Solving for the biaxial strain in the (010) plane at which Al3In3As2P4 (Cm) reaches a target band gap

The biaxial strain in the (010) plane is varied for Al3In3As2P4 (Cm). The aim is a band gap of 1.27 eV, with a tolerance of 0.03 eV. SIESTA computes each run with PBEsol+D3. A separate relaxation with PBEsol gave the crystal structures. The available settings are -0.8, 0, +0.8 and +1.6 %. No others can be used.

First run: at -0.8 %, the value is 1.46 eV. An extreme setting was tried first. The value there is too high. Only one direction is left open. Setting +0.8 % is run next. It yields 1.35 eV.

A linear estimate puts the target at about +1.96 %. The closest setting we can use is +1.6 %. This yields 1.21 eV. The target 1.27 eV lies between the results for +0.8 % and +1.6 %. No setting exists between these two. Neither result is within the tolerance. The best available is +1.6 %, giving 1.21 eV. A line through both results meets the target at roughly +1.26 %.